Selecting from crystals of space group P4mm by net spin moment per atom

Among 8 crystals of space group P4mm, one with a net spin moment per atom of 0.7 μB, within 0.1 μB, is sought. Candidates are calculated one at a time with LDA in CP2K. Before these calculations, all structures had been relaxed with PBE.

Earlier calculations give the density of states near the Fermi level of each candidate, as listed below.

| candidate | DOS within 0.2 eV of the Fermi level (states/eV per atom) |
|---|---|
| V2SeI2O | 1.0 |
| Co2SeI2O | 0.9 |
| Sc2V2SiGe | 1.1 |
| Mn3GaFe3Ge | 0.9 |
| Mn2Al2GaGe | 0.4 |
| TiAlNiCu | 0.9 |
| VBiO3 | 0.5 |
| MnBiO3 | 0.2 |

The choice rests on earlier results for crystals of space group P4mm, in which a higher density of states near the Fermi level mostly comes with a smaller net spin moment per atom.

First up is VBiO3, with a result of 0.4 μB. That is too low, so a crystal with a lower density of states near the Fermi level comes next: Mn2Al2GaGe, with 0.4 states/eV per atom. It gives 0.7 μB. It is therefore the crystal that was sought, and no further candidates need checking.